We're looking among 8 crystals of 5 elements for one with a longitudinal speed of sound of 4.0 km/s, give or take 0.1 km/s. Each candidate is calculated with PET-OMat-S in UPET, one after the other. Earlier calculations give us the mean nearest-neighbour distance for each candidate. They are collected here:

| candidate | structure | mean nearest-neighbour distance (Å) |
|---|---|---|
| ScAlCdTe2S2 | C2 | 2.457 |
| Sc2TaNbRu4Si4 | Pm | 2.533 |
| Al6Ag2As3PTe4 | Fmm2 | 2.549 |
| Li5MoAsPN | Pmmm | 2.178 |
| MnCuAgSiTe4 | I-4 | 2.627 |
| Zn2Hg6Te6SeS | R3m | 2.649 |
| Mg2Cd2TeSeS2 | Amm2 | 2.567 |
| Hf2TaNbC2N2 | R3m | 2.242 |

Among crystals of 5 elements, a larger mean nearest-neighbour distance has mostly gone with a lower longitudinal speed of sound in earlier results, so we can use the mean nearest-neighbour distance as a guide.

1. So we try Al6Ag2As3PTe4 first, and the longitudinal speed of sound is 4.3 km/s.
2. Since that's too high, we look for a larger mean nearest-neighbour distance. For MnCuAgSiTe4 the mean nearest-neighbour distance is 2.627 Å, and the result is 3.5 km/s.
3. If we draw a straight line through the last two points, the target sits at a mean nearest-neighbour distance near 2.578 Å. The closest remaining candidate is Mg2Cd2TeSeS2, at 2.567 Å, which gives 4.0 km/s.

That is within the tolerance, so this crystal is the one we were looking for, found after three runs.